# Crystals of three elements with a target minimum direct gap: a computational search

The aim is to find, among 13 crystals of three elements, a crystal whose minimum direct gap equals 1.78 eV to within 0.20 eV. Candidates are evaluated successively by r2SCAN calculations with VASP. The candidates and their known mean atomic mass are listed as follows.

| candidate | mean atomic mass (u) |
|---|---|
| Ca2GeO4 (I4/mmm) | 31.0 |
| In3SbP2 (I-4m2) | 88.0 |
| Cs2PtH6 (Fm-3m) | 51.9 |
| ZnSnO2 (Imma) | 54.0 |
| TaCu3Se4 (I-42m) | 85.9 |
| Cd2HgTe3 (P3m1) | 134.7 |
| Sc4AlN5 (I4/m) | 27.7 |
| Al5GaN6 (P-6m2) | 24.1 |
| Mg6Sb3As (R-3m) | 58.6 |
| ScTaO4 (I4_1md) | 48.3 |
| GaAlAs2 (Pmn2_1) | 61.6 |
| YSc4N5 (R-3m) | 33.9 |
| RbLiH2 (P4/mmm) | 23.6 |

The choice of the next candidate is informed by earlier results for crystals of three elements, in which the minimum direct gap tends to be smaller where the mean atomic mass is higher.

1. The first candidate is Ca2GeO4, with a calculated minimum direct gap of 4.44 eV.
2. This result is too high, so a crystal with a higher mean atomic mass is chosen next: In3SbP2, with a mean atomic mass of 88.0 u. It gives 0.30 eV.
3. A linear estimate from the two most recent results suggests a mean atomic mass of approximately 67.6 u. The nearest remaining candidate is GaAlAs2, with 61.6 u, which yields 1.72 eV.

With this result, the desired crystal has been found after three runs in total.